The task was to set the strain along [1-100] under uniaxial stress so that Sc2Ge2Te5 (P-3m1) had a band gap of 0.531 eV, within 0.020 eV. Calculations with rev-vdW-DF2 in Quantum ESPRESSO answered it. Runs were possible only at -4.5, -3, -1.5 and 0 %.

At 0 %, the first run gave 0.629 eV. The first run sat at the edge of the available settings, and its value came out too high. That left one side to search. -3 % came next and gave 0.406 eV.

Fitting a straight line to the last two points gave about -1.3 %. At -1.5 %, the nearest available setting, the value was 0.522 eV. The run at -1.5 % gave 0.522 eV and met the target. We stopped after three runs.

For reference, every run is listed below in the order it was made.

| strain (%) | band gap (eV) |
|---|---|
| 0 | 0.629 |
| -3 | 0.406 |
| -1.5 | 0.522 |